I want to find the strain along [0001] under uniaxial stress at which the volume per atom of Hf3NbFe8 (P3m1) reaches 13.81 Å³, within 0.01 Å³, using PBE calculations in VASP 6.6.1. Runs are possible at -1.6, -0.8, 0, +0.8 and +1.6 % and at no other setting.

At 0 % the result is 13.86 Å³.

So far the result is too high. I know that stretching a crystal usually gives it more volume, so the next setting to try was -0.8 %. It gave 13.81 Å³. This is within tolerance, so the search ends after two runs.